To find which of 14 films that contain hydrogen reaches an ionisation energy of 5.9 eV within 0.1 eV, candidates are calculated in turn with r2SCAN in the unnamed plane-wave code. The band gap of each candidate is already known from earlier calculations and is listed in the table below.

| candidate | crystal structure | film | band gap (eV) |
|---|---|---|---|
| NaH(110) | rock salt | 8.5 Å | 3.24 |
| Cd3H2F4(111) | – | 10 Å, H at the surface | 2.73 |
| Li4HN(110) | I4_1/a | 8.5 Å | 2.23 |
| Ge3H(111) | – | 10 Å, H-capped, H at the surface | 0.78 |
| Si3SnH(100) | – | 13 Å, H-capped, H at the surface | 1.08 |
| RbBH4(001) | – | 10 Å, H at the surface | 6.38 |
| CaPbH4(100) | Pmn2_1 | 7.2 Å | 1.72 |
| LaHS(100) | P4/nmm | 8.1 Å | 1.66 |
| Rb3B3H8Cl4(001) | – | 10 Å, Cl at the surface | 1.68 |
| SrCdSnH2(11-20) | P3m1 | 14.2 Å | 0.48 |
| InHO2(100) | Pmn2_1 | 11.7 Å | 2.16 |
| Rb3B3H8F4(001) | – | 10 Å, F at the surface | 5.97 |
| Li2HCl(10-10) | R-3m | 4.8 Å | 4.17 |
| RbGaSbH(11-20) | P3m1 | 8.7 Å | 1.71 |

Among films that contain hydrogen, a larger band gap has mostly gone together with a higher ionisation energy in earlier results, and the search uses this as a guide.

For Rb3B3H8Cl4(001), the first candidate, the result is 4.0 eV.

The result lies below the target, so the next choice is Li2HCl(10-10), with a larger band gap of 4.17 eV. This gives 5.9 eV.

The result falls within the tolerance, so this crystal is the one sought, found after two runs.